We want the pressure of Sn (fcc) to come to -3.6 GPa, within 0.4 GPa, by changing the volume per atom. Calculations with revPBE in the unnamed plane-wave code show when it does. Keep in mind that runs can be done at 25.224, 27.517, 28.663, 29.809, 30.956 and 32.103 Å³ and nowhere in between.

The search begins at 25.224 Å³, which gives 7.3 GPa.

The value is too high. Since a smaller volume means a higher pressure, the next setting to try is 29.809 Å³, which gives -1.6 GPa.

A straight line through the last two runs reaches the target at about 30.8 Å³. The nearest available setting is 30.956 Å³, which gives -2.8 GPa.

From the last two runs, a linear estimate puts the target at about 31.7 Å³. At 32.103 Å³, the nearest available setting, the result is -3.8 GPa.

The result is within the tolerance, so no more runs are needed. The search took four runs.